The mean nearest-neighbour distance of Rh (fcc) as a function of share of Rh replaced by Cu

The question is at which share of Rh replaced by Cu the mean nearest-neighbour distance of Rh (fcc) reaches 2.670 Å, within 0.007 Å. Calculations with PBE in GPAW answer it. Calculations are available only at 0, 25, 50 and 75 %, so the answer must be chosen from these settings.

A first calculation at 50 % yields 2.654 Å. This is too low, and one run does not show which way to go, so a second run follows at 75 %. It gives 2.620 Å. After the step in the wrong direction, the search reverses and continues at 0 % with a result of 2.715 Å. From a linear estimate based on the last two runs, the target should lie near 36 %. The run at 25 %, the nearest available setting, gives 2.691 Å. Between the neighbouring settings 25 % and 50 % the result crosses 2.670 Å, but no available setting lands within the tolerance. The closest is 50 %, at 2.654 Å. A linear estimate puts the crossing at about 39 %.